Locating the strain along [0001] under uniaxial stress at which NiSb (NiAs type) reaches a target Fermi velocity

The question is which strain along [0001] under uniaxial stress brings the Fermi velocity of NiSb (NiAs type) to 5.928 ×10⁵ m/s, within 0.030 ×10⁵ m/s. Calculations with PBEsol in CP2K 2026.2 answer it. The available settings are limited to -3, -1.5, 0, +1.5 and +3 %.

At 0 % the result is 6.130 ×10⁵ m/s.

This is above the target. To find which way to go, a second run follows at +1.5 %. It gives 6.338 ×10⁵ m/s.

By a linear estimate the target lies at about -1.5 %. The next run is at the nearest available setting, -1.5 %: 5.949 ×10⁵ m/s.

The target was 5.928 ×10⁵ m/s. This result is within tolerance, and the search stops here.